### Searching over the share of S replaced by Se for a wanted Debye temperature of PtS (rock salt)

At which share of S replaced by Se does the Debye temperature of PtS (rock salt) reach 214.0 K, within 1.0 K? We answer this with calculations using BEEF-vdW in VASP. Only a fixed set of settings is available. These are 0, 25, 50, 75 and 100 %.

At 100 %, the first run gives 201.0 K. The first run sits at one end of the available settings. Its value is too low. Settings on one side remain to be tried. Next comes 50 %, with a result of 210.3 K.

A linear estimate from the last two runs points to about 30 %. We take the nearest setting, 25 %. The result is 217.1 K. No setting meets the tolerance. The neighbouring settings 25 % and 50 % bracket the target of 214.0 K. The closest result comes from 25 % and is 217.1 K. A straight line between the two results gives about 36 % for the target.